Can one of 14 crystals that contain vanadium reach a shear modulus of 114.87 GPa? A match within 5.00 GPa counts. We test candidates one after another with PET-OMAD-S, run in UPET 0.3.1. Past calculations have worked out the formation energy for each of these crystals. The table below collects them.

```json
[
  {"candidate": "TaVN2", "structure": "P31m", "formation energy (eV/atom)": -1.231},
  {"candidate": "HfV2Si6", "structure": "C222", "formation energy (eV/atom)": -0.540},
  {"candidate": "NbVSi", "structure": "P3m1", "formation energy (eV/atom)": 0.034},
  {"candidate": "Ta3Nb2VN6", "structure": "P31m", "formation energy (eV/atom)": -1.293},
  {"candidate": "HfVSiGe", "structure": "Pmm2", "formation energy (eV/atom)": -0.330},
  {"candidate": "Ta3VC4", "structure": "Pmmm", "formation energy (eV/atom)": -0.620},
  {"candidate": "VRh12Sb3", "structure": "Im-3m", "formation energy (eV/atom)": -0.300},
  {"candidate": "TaVRe", "structure": "Imma", "formation energy (eV/atom)": -0.286},
  {"candidate": "VW3", "structure": "Cmmm", "formation energy (eV/atom)": -0.041},
  {"candidate": "Ta4V6SiGe", "structure": "P-3m1", "formation energy (eV/atom)": -0.334},
  {"candidate": "V2RuW", "structure": "Heusler", "formation energy (eV/atom)": -0.215},
  {"candidate": "ZrTi2VSi4", "structure": "Pmmm", "formation energy (eV/atom)": -0.523},
  {"candidate": "VMo3C2", "structure": "Pc", "formation energy (eV/atom)": -0.299},
  {"candidate": "TaNb2V3N6", "structure": "Amm2", "formation energy (eV/atom)": -1.280}
]
```

The choice follows a trend seen in earlier results for crystals that contain vanadium. In these crystals, the shear modulus mostly falls as the formation energy rises. A higher formation energy usually means a lower shear modulus.

For ZrTi2VSi4, the first candidate, the shear modulus is 50.51 GPa. The result is below the target. We turn to a crystal with a lower formation energy: TaVN2, at -1.231 eV/atom. Its result is 167.43 GPa. To bring the value down, we need a higher formation energy. Ta3VC4 has -0.620 eV/atom and gives 167.10 GPa. Too high. HfV2Si6 has a higher formation energy, namely -0.540 eV/atom, so it comes next. It gives 115.60 GPa. This is the crystal the search was looking for.